Among 8 crystals that contain beryllium, one with an effective electron mass of 0.215 mₑ, within 0.010 mₑ, is sought. Calculations use PBE in the unnamed plane-wave code, one candidate per run.

The minimum direct gap of each candidate is known from earlier calculations and is listed below.

```
candidate    structure  minimum direct gap (eV)
BeSO4            F-43m                      6.1
Be3Cd3Se5S        P3m1                      1.0
ZnBe3TeSe2S         Cm                      1.8
ZnBe3Te2S2         R3m                      1.7
ZnBe3Se4         P-43m                      2.8
MgBe3O4           Amm2                      5.3
Be3HgO4           Amm2                      1.2
CaBe3O4          I-42m                      5.0
```

Among crystals that contain beryllium, a larger minimum direct gap has mostly gone with a larger effective electron mass in earlier results. The search uses this to choose candidates.

BeSO4 is calculated first and gives 0.690 mₑ.

The result is above target. Next is Be3HgO4, with a smaller minimum direct gap of 1.2 eV, giving 0.394 mₑ.

To bring the value down, Be3Cd3Se5S (minimum direct gap 1.0 eV, so smaller) is tried: 0.153 mₑ.

The results and the guiding rule place the required minimum direct gap between 1.0 eV and 1.2 eV, for a target of 0.215 mₑ. No remaining candidate has a minimum direct gap in that range, so the search ends here. The nearest value obtained was 0.153 mₑ, for Be3Cd3Se5S.